Goal: among 9 crystals that contain indium, find one whose Young's modulus is 52 GPa within 2 GPa. Method: PET-OMAD-S calculations in UPET 0.3.1, one candidate after another.

From earlier calculations, the mean nearest-neighbour distance of every candidate is already known:

| candidate | structure | mean nearest-neighbour distance (Å) |
|---|---|---|
| In2Ag2Te3S | C2 | 2.597 |
| LuIn3 | Cu3Au type | 3.203 |
| AlIn3As4 | P3m1 | 2.567 |
| Al3InP4 | I-42m | 2.387 |
| In4Cu2AsPSe4 | C222 | 2.476 |
| Al2Ga3In5Sb10 | Pm | 2.706 |
| Na2In2Se3S | Cm | 2.765 |
| Ca4In4SbAs3 | R3m | 2.860 |
| In2Cu3RhO6 | C2/m | 1.900 |

For crystals that contain indium, earlier results give a useful rule: when the mean nearest-neighbour distance is larger, the Young's modulus is mostly lower. The choice below follows this rule.

First, In4Cu2AsPSe4 is calculated. The result is a Young's modulus of 61 GPa. The result is above the target. The next choice is a crystal with a larger mean nearest-neighbour distance: AlIn3As4, at 2.567 Å. It gives 68 GPa. Against the expected tendency, AlIn3As4 moved the result away from the target. The mean nearest-neighbour distance alone does not determine the outcome. The search goes on. To lower the result, we choose a larger mean nearest-neighbour distance. The candidate Ca4In4SbAs3 (2.860 Å) gives 73 GPa. Here the rule of thumb fails. The result for Ca4In4SbAs3 moved away from the target, so the mean nearest-neighbour distance is not the whole story. We keep searching. To lower the result, we choose a larger mean nearest-neighbour distance. The candidate LuIn3 (3.203 Å) gives 53 GPa. The result lies within the tolerance around the target, which makes this crystal the answer to the search.